Calculations with PBEsol (VASP 6.6.1) are used to find the thickness of a film with (11-20) faces that brings the surface energy of ScGaN2 (R3m) to 1.59 J/m², within 0.01 J/m². Calculations are available only at the following settings: 5, 6.6, 8.3 and 9.9 Å.

The search starts at 8.3 Å, giving 1.47 J/m². Too low. To determine the trend, a second run is made at 9.9 Å, yielding 1.44 J/m².

The last step moved away from the target. The next run, on the other side, at 6.6 Å, gives 1.48 J/m². The last step moved toward the target but not far enough. The next run, at 5 Å, gives 1.59 J/m². This agrees with the target within the tolerance. The search ends after four runs.